### Looking among crystals that contain potassium for a given elastic constant C44

To find a crystal with an elastic constant C44 of 19.1 GPa, within 1.0 GPa, among 11 crystals that contain potassium, we calculate the elastic constant C44 of the candidates one by one, with PBEsol in VASP 6.6.1. The following table lists the volume per atom for each candidate, taken from earlier calculations.

\begin{tabular}{lrr}
\hline
candidate & structure & volume per atom (Å³) \\
\hline
Rb2KTaNb2O9 & P3m1 & 13.108 \\
K4BeSb2 & R-3m & 39.492 \\
KO2 & I4/mmm & 16.197 \\
KYF4 & R-3m & 15.665 \\
K2IBr & P4/mmm & 39.514 \\
K2NaScF6 & Fm-3m & 15.142 \\
CsKHCl & P4mm & 32.882 \\
KSnF3 & cubic perovskite & 20.085 \\
K2Be2AsP & P-6m2 & 21.337 \\
KLiTe & P6\_3/mmc & 30.254 \\
K2MgH4 & I4/mmm & 15.257 \\
\hline
\end{tabular}

Earlier results for crystals that contain potassium show that those with a larger volume per atom mostly have a lower elastic constant C44, and this guides the choice.

The search begins with KO2, whose elastic constant C44 turns out to be 2.4 GPa. Too low. The next candidate, Rb2KTaNb2O9, has a smaller volume per atom of 13.108 Å³ and gives 30.5 GPa. A straight line through the last two results puts the target at a volume per atom of about 14.361 Å³. Of the remaining candidates, K2NaScF6 comes nearest (15.142 Å³), and it gives 19.4 GPa. So this is the crystal in question, and no further candidates need to be checked.